Adjustment of biaxial strain in its plane to meet a minimum direct gap specification for Bi2Te2Se (single layer)

Target: a minimum direct gap of 1.19 eV for Bi2Te2Se (single layer), within 0.01 eV. The setting varied is biaxial strain in its plane, and the minimum direct gap is calculated with PBE+D3(BJ) using Quantum ESPRESSO. Prior to the calculations, each structure was relaxed with PBE. Runs are available only at 0, +1, +2 and +3 %.

At +2 %, the starting point, the result is 1.16 eV. That is too low, and one run does not show which way to go. A second run at +3 % gives 1.13 eV. Drawing a straight line through the last two results puts the target near +1.0 %. At +1 %, the nearest setting available, the result is 1.19 eV. This lies within tolerance of the target of 1.19 eV, and the search ends after three runs.